Target: a lattice parameter a of 2.957 Å for V (bcc), within 0.006 Å. I vary the share of V replaced by Cr and calculate with PBEsol, using Quantum ESPRESSO 7.5. I have no settings other than 0, 25, 50 and 75 % to work with.

Starting point 75 %. Result: 2.844 Å. Since the first run sat at an extreme setting and gave too low a value, only one direction is left to search. The next run used 25 %. It gave 2.916 Å. Still short of the target. I move further, to 0 %: 2.958 Å. That is within the tolerance, so I stop here. An interpolation between runs puts 2.957 Å at about 0.6 %.

I collect all runs in the table below, earliest first.

```
share replaced (%)  a (Å)
75                  2.844
25                  2.916
0                   2.958
```